### Finding the strain along [1-100] under uniaxial stress that gives Ca2Si3C (R32) a desired uniaxial stress

At which strain along [1-100] under uniaxial stress does the uniaxial stress of Ca2Si3C (R32) come to 1.1 GPa, within a tolerance of 0.2 GPa? To answer this, a series of PBE calculations was run in VASP. Calculations are available only at -2.4, -1.2, +1.2 and +2.4 %, so the answer can be given only in terms of these settings.

A first calculation at -1.2 % gives a value of -1.0 GPa. It is established that more stretching needs more tensile stress. As the value found up to this point is too low, the search continued at +1.2 %, where the calculation gave 1.0 GPa. This lies within the tolerance of the target, and the search therefore ends here.